### Selecting a crystal by volume per atom from a set of crystals that contain tin

The task is to pick from 12 crystals that contain tin the one whose volume per atom comes within 0.80 Å³ of 20.96 Å³. Calculations with PET-OMAD-S in UPET are run for one candidate at a time.

The mean atomic mass is already known for every candidate and is listed in the table below.

```
candidate	structure	mean atomic mass (u)
Mg2GeSnN4	Pc	37.00
SiGe4Sn	C2	72.89
CaHfCd2Sn4	P4/mmm	114.78
Si10SnC	C222	34.30
Si5Ge4SnC2	Pm	47.81
MgSiGeSnN4	Pm	37.47
Si5Sn2C	Cmm2	48.73
SiSn9	R3m	109.65
TiSnPb2O6	Amm2	67.70
CaSc2Sn2	P4mm	73.48
Si5Sn	P2/m	43.19
SnTe	zinc blende	123.16
```

To guide the choice, we use what earlier results for crystals that contain tin show, namely that a higher mean atomic mass usually comes with a larger volume per atom. First we calculate SnTe and obtain a volume per atom of 44.34 Å³. Since the result is too high, we choose Si5Ge4SnC2, whose mean atomic mass of 47.81 u is lower. The calculation gives 17.50 Å³. From a linear estimate through the last two results, the target should lie at a mean atomic mass near 57.52 u. Of the candidates still open, Si5Sn2C at 48.73 u is nearest. It gives 20.19 Å³. This is the crystal we were looking for, and it took three runs to find it.